Among 16 crystals of four elements, we look for a formation energy of -2.0772 eV/atom within 0.0900 eV/atom, running PBE calculations in SIESTA for one candidate at a time. The following table gives the known mean atomic mass for each candidate.

```
candidate           mean atomic mass (u)
Ca2HfSnO6 (P4/mmm)                    47
HfZn4SnO8 (F-43m)                     49
HfAl2PbO6 (P-3m1)                     54
Ba2HfTiO6 (Amm2)                      60
Zn3Cd2SeS4 (Cm)                       63
PdIr3Si3Ge (Pm)                      105
MgZn5Pb2Te8 (P3m1)                   112
PdPt3BiSb7 (R3)                      146
HfZnIn2O6 (R-3)                       57
LiLaPbP2 (Pmmm)                       83
InTlPb2I6 (Amm2)                     150
Na2MoSnO6 (R-3)                       36
TiWMoC2 (R3m)                         70
SrTi2SnS6 (P4/mmm)                    49
TaNb2CN2 (P-6m2)                      68
Na2SnPbI6 (P4/m)                     113
```

Earlier results for crystals of four elements show that those with a higher mean atomic mass mostly have a higher formation energy, and this guides the choice.

1. For PdIr3Si3Ge, the first candidate, we get -0.5630 eV/atom.
2. The last value lies above the target, so the next candidate needs a lower mean atomic mass. We choose Ca2HfSnO6 (47 u), which gives -2.6788 eV/atom.
3. The linear estimate through the last two points is a mean atomic mass of 63 u. The nearest candidate still open is Zn3Cd2SeS4, with 63 u. The result is -0.7322 eV/atom.
4. A linear estimate from the last two results suggests a mean atomic mass of roughly 52 u. The closest remaining candidate is HfAl2PbO6, with 54 u, whose calculation yielded -2.6097 eV/atom.
5. By linear estimate from the last two results, the target lies near a mean atomic mass of 57 u. The closest remaining candidate, HfZnIn2O6 at 57 u, gives -2.0380 eV/atom.

This crystal meets the criterion, and the search closes.